The density of ZnSe (P4/nmm) as a function of the share of Zn replaced by Cd

The aim here is to find the share of Zn replaced by Cd at which ZnSe (P4/nmm) has a density of 5.675 g/cm³, to within 0.050 g/cm³, using PBE+D3(BJ) in the unnamed plane-wave code. The calculations are limited to a fixed set of settings, namely 0, 25, 50, 75 and 100 %.

A first calculation at 100 % yields 6.554 g/cm³.

Next came 75 %, which gave 6.363 g/cm³. It was chosen because the first run, made at the outermost setting, had produced a value that was too high, leaving only the settings on one side.

Going the right way, but not yet far enough, we take the next run at 50 % and obtain 6.048 g/cm³.

From a linear estimate based on the last two runs, the target lies at about 20 %. Running at 25 %, the nearest available setting, yields 5.832 g/cm³.

A straight line through the last two runs reaches the target at about 7 %. The nearest available setting is 0 %, which gives 5.559 g/cm³.

This search finds no suitable setting. The closest result is 5.559 g/cm³, from 0 %, and it belongs to the neighbouring pair 0 % and 25 %, whose results lie on either side of the target of 5.675 g/cm³ without either being within the tolerance. A straight line between them reaches the target at roughly 11 %.